Goal: the strain along [001] under uniaxial stress where MgSe (rock salt)'s static permittivity comes to 19.27, within 0.20. Calculations are done with PBEsol in VASP 6.6.1. We can run the calculation at 0, +1.2, +2.4 and +3.6 % only.

We begin at 0 % and get 17.22.

Run one used an end setting and came out too low. That leaves settings on one side only. Next is +2.4 %, which gives 19.34.

This meets the target 19.27. No further runs are needed.

By interpolation, the exact value of 19.27 lies at about +2.32 %.